Which of 12 crystals of space group P4/mmm that contain indium has a basal-plane Drude plasma energy of 4.4 eV, within 0.2 eV? The basal-plane Drude plasma energy is calculated with PBEsol in the unnamed plane-wave code, one candidate at a time.

The following table gives each candidate with its volume per atom, taken from earlier calculations.

\begin{tabular}{lr}
\hline
candidate & volume per atom (Å³) \\
\hline
In2Cu & 20.72 \\
In2Rh & 20.76 \\
InAuSn2 & 23.27 \\
InNi2Au & 14.15 \\
In4AuPd & 22.30 \\
In2Ag & 22.30 \\
Zr2TiIn & 20.64 \\
InNiAu2 & 16.09 \\
InMo3 & 16.65 \\
In2Au & 22.59 \\
In2CuIr & 16.54 \\
Ti3In & 17.60 \\
\hline
\end{tabular}

For crystals of space group P4/mmm that contain indium, earlier results indicate that the basal-plane Drude plasma energy is mostly higher where the volume per atom is larger. The choice of candidates follows this.

1. The first candidate is InMo3, with a basal-plane Drude plasma energy of 4.0 eV.
2. This lies below the target. With its larger volume per atom of 17.60 Å³, Ti3In is calculated next and gives 3.9 eV.
3. Against the rule of thumb, the value for Ti3In departs from the target. The volume per atom is therefore only a partial guide, and the search continues. Being below the target, this calls for a larger volume per atom. Zr2TiIn, at 20.64 Å³, gives 4.4 eV.

This result lies within the tolerance, so this crystal is the one looked for.